The aim is a maximum zone-centre phonon frequency without LO shift of 90.2 cm⁻¹ for CsCl (CsCl type), within 0.7 cm⁻¹, and the setting to vary is the biaxial strain in the (001) plane. Each run is a PBEsol calculation in VASP. My calculations are limited to the following settings: -1.5, -0.75, 0, +0.75 and +1.5 %.

At 0 % I obtain 93.5 cm⁻¹. The result lies above the target, and a second run is needed to find the direction. At -1.5 % it comes out at 100.6 cm⁻¹. Drawing a straight line through the last two results, I expect the target near +0.70 %. I take the closest available setting, +0.75 %, and get 90.1 cm⁻¹. That meets the target 90.2 cm⁻¹ within the tolerance, and I stop.